One candidate at a time, calculations with HSE06 in VASP determine the ionisation energy until one of 14 films that contain cadmium gives 7.08 eV within 0.09 eV. Before these calculations, a relaxation with PBEsol fixed the crystal structures. Earlier calculations give the band gap of each candidate, as the following table lists.

```
candidate,crystal structure,film,band gap (eV)
CdAs(010),Pbca,7.8 Å,1.3
MnCdTe2(11-20),P3m1,6.8 Å,2.1
Cd2HgSeS2(11-20),P3m1,6.3 Å,2.3
Cd2Hg3Te4Se(100),Imm2,9.1 Å,1.6
CdHgTeSe(11-20),–,"9 Å, Se at the surface",1.4
CaCdAsBr(11-20),P-6m2,9.6 Å,2.2
Cd2AsCl(11-20),R3m,8.8 Å,1.6
Cd2BiAs(010),–,"8 Å, Bi at the surface",0.7
CdHgTeS(11-20),–,"9 Å, S at the surface",1.3
ZnCd2SeS2(100),Imm2,6.1 Å,2.9
CdPbF4(001),–,"8 Å, Cd at the surface",5.2
HgCdSe2(11-20),P3m1,8.7 Å,1.9
Cd3TeSeS(11-20),P3m1,6.5 Å,2.4
ZnCd2Te3(11-20),P3m1,9.0 Å,2.4
```

Earlier results for films that contain cadmium show that those with a larger band gap mostly have a higher ionisation energy. This guides the choice of candidates.

1. The search starts with MnCdTe2(11-20), whose ionisation energy comes out at 5.54 eV.
2. Since the value lies below the target, the search picks ZnCd2SeS2(100), whose band gap of 2.9 eV is larger. It gives 6.45 eV.
3. Too low. A candidate with a larger band gap follows, namely CdPbF4(001) at 5.2 eV, and yields 8.25 eV.

The search ends without a match. The results so far and the rule that guides the search place the wanted crystal at a band gap between 2.9 eV and 5.2 eV, but no untried candidate falls in that range. The closest result belongs to ZnCd2SeS2(100), at 6.45 eV.